Target mean nearest-neighbour distance of SiGe3C2 (P3m1): scan over pressure

This search looked for the pressure at which SiGe3C2 (P3m1) had a mean nearest-neighbour distance of 2.033 Å, within 0.001 Å. All runs used rVV10 in the unnamed plane-wave code. Calculations were possible only at 0, 1, 2 and 3 GPa, so the search was restricted to these settings.

We started at 0 GPa, which gave 2.046 Å. The value at that point was too high. Since pressure usually brings the atoms closer together, the next run used 1 GPa, which gave 2.041 Å. Drawing a straight line through the last two results gave about 2.6 GPa for the target. The run at 3 GPa, the nearest possible setting, gave 2.031 Å. The target lay between the results at 1 GPa and 3 GPa, so the next run was made at 2 GPa, between the two. It gave 2.036 Å. The search ended without a match. Between 2 GPa and 3 GPa, which are neighbours among the available settings, the result crossed 2.033 Å, yet neither value was close enough. Of the two, 3 GPa was closer with 2.031 Å. Interpolating linearly gave an estimate of about 2.6 GPa.